The question was which of 10 crystals that contain silicon has an effective hole mass of 2.07 mₑ, within 0.08 mₑ. The effective hole mass was calculated with HSE06 in VASP 6.6.1, for one candidate at a time. From earlier calculations, the following values of band gap are available for the candidates:

```
candidate	band gap (eV)
ZnSiBiSb (I2_12_12_1)	0.4
SiGe2SnO8 (Immm)	4.2
Ga4SiGeSe2 (I-4)	1.5
Cu2HgSiTe3S (Cm)	0.9
SiSnPb2O8 (Immm)	1.7
Si2N2O (Cmc2_1)	6.6
ZnSiN2 (Pna2_1)	4.8
ZnSiSb2 (I-42d)	1.2
Zn4SiSn3P8 (C2)	2.0
Hf2SiGeO8 (I-4m2)	7.0
```

For crystals that contain silicon, a larger band gap has been found in earlier results to go mostly with a larger effective hole mass. The choice was guided by this. First, Cu2HgSiTe3S was calculated, with a result of 0.25 mₑ. Too low, so the search moved to a larger band gap, choosing ZnSiN2 at 4.8 eV. It gave 1.08 mₑ. To bring the result up, Hf2SiGeO8 was taken next, as its band gap of 7.0 eV is larger. It gave 2.66 mₑ. The last two results, joined by a straight line, reach the target at a band gap of about 6.2 eV. The candidate nearest to this, Si2N2O (6.6 eV), gave 2.11 mₑ. This agrees with the target of 2.07 mₑ within the tolerance, and the search was concluded with this crystal. In total, four runs were made.